## A crystal with the wanted maximum zone-centre phonon frequency without LO shift among crystals that contain phosphorus

We go through 13 crystals that contain phosphorus one at a time, computing the maximum zone-centre phonon frequency without LO shift with PBE+D3(BJ) in CP2K, until one lands within 7 cm⁻¹ of 299 cm⁻¹.

For guidance we list the known mean atomic mass of each candidate:

\begin{tabular}{lr}
\hline
candidate & mean atomic mass (u) \\
\hline
Al5As3P2 (R3m) & 42 \\
InBSbP (R3m) & 70 \\
In2AsP (R3m) & 84 \\
AlP (zinc blende) & 29 \\
AlInSbP (P3m1) & 74 \\
GaAlP2 (P-4m2) & 40 \\
In4As3P (I-42m) & 89 \\
Al4As3P (I-42m) & 45 \\
AlInP2 (P-4m2) & 51 \\
In2PN (P-4m2) & 69 \\
Al4As3P (P-43m) & 45 \\
LaP (rock salt) & 85 \\
In4Sb3P (P3m1) & 107 \\
\hline
\end{tabular}

The choice follows a trend from earlier results: in crystals that contain phosphorus, the mean atomic mass and maximum zone-centre phonon frequency without LO shift mostly move in opposite directions, so a higher mean atomic mass points to a lower maximum zone-centre phonon frequency without LO shift. First candidate: AlP. Its maximum zone-centre phonon frequency without LO shift comes out at 445 cm⁻¹. The result lies above the target. Next is AlInP2, whose mean atomic mass is higher (51 u), and it yields 419 cm⁻¹. Above target, so a higher mean atomic mass is next: AlInSbP (74 u) gives 409 cm⁻¹. We need a lower value and turn to In4As3P, with a higher mean atomic mass of 89 u. It returns 303 cm⁻¹. This crystal fits 299 cm⁻¹, so the search closes after four runs.